**Finding the biaxial strain in the (001) plane that gives TaWMo2P4 (Pmm2) a chosen mean nearest-neighbour distance**

The question is which biaxial strain in the (001) plane brings the mean nearest-neighbour distance of TaWMo2P4 (Pmm2) to 2.4574 Å, within 0.0020 Å. Calculations with PBE in VASP answer it. The available settings are -1.6, -0.8, 0, +0.8 and +1.6 %. No others can be run.

The search starts at 0 %. The result is 2.4745 Å. So far the result is too high. Since stretching a crystal usually moves its atoms apart, the next setting is -1.6 %. It gave 2.4567 Å. This is within the tolerance. The search ends. For an exact 2.4574 Å, interpolation between runs suggests about -1.537 %.